## Biaxial strain in the (001) plane as a control on the mean nearest-neighbour distance of Li4Nb4SO7 (Cm)

This search looks for the biaxial strain in the (001) plane that brings the mean nearest-neighbour distance of Li4Nb4SO7 (Cm) to 2.1035 Å within 0.0005 Å. All runs use PBEsol in VASP 6.6.1. Only the settings 0, +0.75, +1.5 and +2.25 % were available for the runs.

Starting at +2.25 %, the calculation gives 2.1051 Å. With the value too high, the choice of the next setting follows from the fact that stretching a crystal usually moves its atoms apart. It is +1.5 %, with a result of 2.1034 Å. That result lies close enough to 2.1035 Å, so no further run is needed. Between the runs, an interpolation places the setting for exactly 2.1035 Å near +1.544 %.